Among 11 crystals that contain arsenic, one with a minimum direct gap of 0.600 eV, within 0.050 eV, is sought. The minimum direct gap is calculated for one candidate after another with PBE+D4 in CP2K.

Earlier calculations give the following values of the volume per atom for the candidates.

```
candidate    structure  volume per atom (Å³)
CaMg2As2         P-3m1                23.361
Al3SbAsP            Cm                23.802
B4SbAsP2           R3m                13.494
As2Se3            C2/m                23.069
HgAs2O6          P-31m                11.873
Al3GaSb2As2       Amm2                25.910
AlInSbAs          Pmm2                28.740
AlGa2As3          P3m1                22.959
AlB3As4           Pmm2                19.197
AlGa4As3P2         R3m                21.768
Ga6Sb3AsP2        Pmm2                24.750
```

Earlier results for crystals that contain arsenic indicate that a larger volume per atom mostly comes with a smaller minimum direct gap, and the candidates are chosen with this in mind.

The search starts with Al3GaSb2As2, giving 0.541 eV.

As the value is too low, Ga6Sb3AsP2 is calculated next, its volume per atom being smaller at 24.750 Å³. The result is 0.146 eV.

For Ga6Sb3AsP2, the value departs from the target against expectation. Evidently more than the volume per atom matters, and further candidates are calculated. As the value is too low, AlB3As4 is calculated next, its volume per atom being smaller at 19.197 Å³. The result is 0.592 eV.

This crystal matches the target of 0.600 eV, and the search is stopped.